Which of these 12 crystals that contain lutetium comes to a band gap of 3.215 eV within 0.200 eV? Candidates are taken one at a time, with PBE calculations in VASP.

The mean atomic mass of every candidate is already known and is listed below.

| candidate | mean atomic mass (u) |
|---|---|
| LuYAl2O6 (P4/mmm) | 41.38 |
| LuScO3 (R3c) | 53.58 |
| LuTiClO3 (C2/m) | 51.05 |
| LuMn6Sn6 (P6/mmm) | 93.60 |
| LiLuO2 (R-3m) | 53.48 |
| KLuTeSe (Pmm2) | 105.16 |
| CaLu2S4 (spinel) | 74.04 |
| LuTlO2 (R-3m) | 102.84 |
| NaLuTi2O6 (Amm2) | 38.97 |
| La2LuAlO6 (P-6m2) | 57.58 |
| LuYIr6B2C2 (P-6m2) | 121.90 |
| LaLuAl2O6 (Pmma) | 46.38 |

Earlier results for crystals that contain lutetium show that those with a higher mean atomic mass mostly have a smaller band gap, which guides the choice here.

First up is CaLu2S4, which gives 2.685 eV. The value falls short, so we pick LuScO3, with a lower mean atomic mass of 53.58 u. Result: 4.445 eV. Since that is too high, La2LuAlO6 is run next for its higher mean atomic mass (57.58 u). It gives 3.294 eV. This crystal is the one sought, and the search ends.